Using UPET with PET-MAD-S 1.6, several runs were made to find the pressure at which Y2PF3 (Cmmm) has a lattice parameter a of 7.884 Å, allowing a difference of 0.006 Å. Only a fixed set of settings is available for the runs, namely 0, 2, 4 and 6 GPa.

The value at 0 GPa, the first setting tried, is 8.005 Å. Because pressure usually shortens the lattice parameters, and the value at this point is too high, it makes sense to move to 4 GPa. This run gave 7.917 Å. A linear estimate from the last two runs gives about 5.5 GPa. The next run is therefore made at 6 GPa, the nearest available setting, and gives 7.883 Å. Since this lies within the tolerance, no further runs are needed.